## Finding the shear strain between [1-100] and [0001] that gives ScAlN2 (P-3m1) a chosen mean nearest-neighbour distance

At which shear strain between [1-100] and [0001] does the mean nearest-neighbour distance of ScAlN2 (P-3m1) come to 2.114 Å, within 0.001 Å? We determine this with PBEsol in ABINIT 10.8.3. Calculations are possible at 0, +1.8, +3.6 and +5.4 % and at no intermediate or further settings.

Our first run uses +5.4 % and returns 2.097 Å. A first result below the target at the outermost setting leaves only one direction open. The search therefore turns to +1.8 % and finds 2.115 Å.

With this value inside the tolerance, no further run is needed. By interpolation, we estimate that exactly 2.114 Å lies at about +2.00 %.